Screening crystals that contain nickel for a set mean nearest-neighbour distance

Which of 11 crystals that contain nickel has a mean nearest-neighbour distance of 2.3107 Å, within 0.0100 Å? We calculate the mean nearest-neighbour distance with LDA in VASP 6.6.1, one candidate at a time.

The table below lists the mean atomic mass of each candidate, which is already known.

```
candidate   structure  mean atomic mass (u)
Nb3AlNiMo3       Pmm2                 81.53
MnNiP            Pnma                 48.20
CoNi2Si6       I4/mmm                 38.31
TiCoNi2Si2     Pmc2_1                 46.73
Ni4SiGe3       P2_1/m                 60.09
Ta4Al11Ni        C222                 67.46
FeCo2Ni3         P2/m                 58.30
NiMoP2       P6_3/mmc                 54.15
NiAg        NiAs type                 83.28
NiAu2Sn       Heusler                142.84
NiCu2            Immm                 61.93
```

Among crystals that contain nickel, a higher mean atomic mass usually goes with a larger mean nearest-neighbour distance, according to earlier results. This helps us decide which candidate to try next. Starting with NiAg, we find a mean nearest-neighbour distance of 2.6356 Å. Too high. The next candidate should have a lower mean atomic mass, so we pick CoNi2Si6, with 38.31 u, and get 2.2900 Å. A linear estimate from the last two results suggests a mean atomic mass of roughly 41.00 u. TiCoNi2Si2, with 46.73 u, is the nearest candidate left, and its result is 2.2672 Å. TiCoNi2Si2 did not behave as the rule of thumb suggested: its result moved away from the target. So the mean atomic mass is not the whole story, and we keep searching. We are too low, which points to a crystal with a higher mean atomic mass. With 54.15 u, NiMoP2 fits, and it gives 2.3060 Å. That makes this crystal the one we wanted, and the search is done.